The aim is to find, among 10 films that contain antimony, a crystal whose ionisation energy is within 0.020 eV of 5.184 eV. Each candidate is calculated in turn with PBE in VASP.

Values of mean nearest-neighbour distance for all candidates, taken from earlier calculations, are as follows.

```
candidate         crystal structure                    film  mean nearest-neighbour distance (Å)
Li2AgSb(100)                   Cmcm                  12.1 Å                               2.7582
Sn2Sb2Se5(010)                   Cm                   5.9 Å                               2.6557
InSb(110)               zinc blende                   7.0 Å                               2.8686
GaInSbAs(11-20)                 R3m                   8.8 Å                               2.6061
Al4SbAs2P(11-20)               P3m1                   8.2 Å                               2.4404
BiSbO4(010)                    Cmmm                  11.2 Å                               2.0816
AlGa2SbPN(010)                    –  7 Å, Sb at the surface                               2.0810
CoSbS(001)                    P2_13                  11.7 Å                               2.3192
Al5GaSb6(010)                    Cm                   6.6 Å                               2.6918
Al3SbAsP(11-20)                P3m1                   6.2 Å                               2.4508
```

Previous results for films that contain antimony link a larger mean nearest-neighbour distance mostly to a lower ionisation energy, and the choice is based on this.

We start with BiSbO4(010), whose ionisation energy comes out as 5.987 eV.

This is too high, so a crystal with a larger mean nearest-neighbour distance follows: Al4SbAs2P(11-20) (2.4404 Å), which gives 5.180 eV.

This result is within tolerance of the target, so this is the crystal sought.